Calculations with the unnamed code at the PBE+D3(BJ) level are employed to determine the pressure at which the mean nearest-neighbour distance of Ga2TeSe (P-6m2) equals 2.492 Å within 0.002 Å. Only the settings 0, 1, 2, 3 and 4 GPa are accessible to the calculations, which restricts the comparison to these points.

Starting at 1 GPa, one obtains 2.499 Å.

The result so far was too high, and since pressure usually brings the atoms closer together, the next run used 3 GPa, which gave 2.477 Å.

On a linear estimate the target lies at about 1.6 GPa, and at 2 GPa, the nearest setting available, one obtains 2.488 Å.

The search ended without a suitable setting. The target of 2.492 Å lies between the results for 1 GPa and 2 GPa, which are neighbours among the available settings, but neither falls within the tolerance. The closer of the two is 2 GPa, with 2.488 Å, and a straight line between the two results reaches the target at about 1.6 GPa.

Taken together, these calculations are summarized below in the order in which they were made.

```json
[
  {"pressure (GPa)": 1, "mean nearest-neighbour distance (Å)": 2.499},
  {"pressure (GPa)": 3, "mean nearest-neighbour distance (Å)": 2.477},
  {"pressure (GPa)": 2, "mean nearest-neighbour distance (Å)": 2.488}
]
```